The target is a volume per atom of 26.3 Å³ for SrS (rock salt), within 0.1 Å³. I varied the pressure and calculated each setting with PBE in CP2K. At the moment the only settings I can compute are 0, 1, 2, 3 and 4 GPa.

I started at 0 GPa. That gives 28.2 Å³. The current value is too high. The relevant fact here is that pressure lowers the volume per atom. Following it, the next setting is 2 GPa. That run gives 27.2 Å³.

A straight line through the last two runs reaches the target at about 3.8 GPa. The nearest available setting is 4 GPa, which gives 26.3 Å³. This is close enough to 26.3 Å³. The search ends after three runs.